Finding the strain along [11-20] under uniaxial stress at which CdPbSe2 (P6_3mc) reaches a target mean nearest-neighbour distance

For CdPbSe2 (P6_3mc), which strain along [11-20] under uniaxial stress brings the mean nearest-neighbour distance to 2.6875 Å? We accept a result within 0.0007 Å. Calculations are done with PBEsol, using VASP. The available settings are -4.5, -3, -1.5 and 0 %. No other values can be run.

We start at 0 %. The result is 2.6962 Å.

So far the value is too high. Physics helps here: stretching a crystal usually moves its atoms apart. The next run therefore uses -1.5 % and gives 2.6928 Å.

The last two runs define a straight line. It meets the target at roughly -3.8 %. At -4.5 %, the nearest setting, we get 2.6854 Å.

From the last two runs, a linear estimate gives about -3.6 %. The closest setting we can use is -3 %. This gives 2.6890 Å.

We stop here with no setting found. The results for -4.5 % and -3 % lie on either side of 2.6875 Å, and no setting lies between them. Both miss the tolerance. The closest result is 2.6890 Å, from -3 %. The target would be reached at about -3.6 % on a straight line.

Table of runs, in the order made:

```
strain (%)  mean nearest-neighbour distance (Å)
0                                        2.6962
-1.5                                     2.6928
-4.5                                     2.6854
-3                                       2.6890
```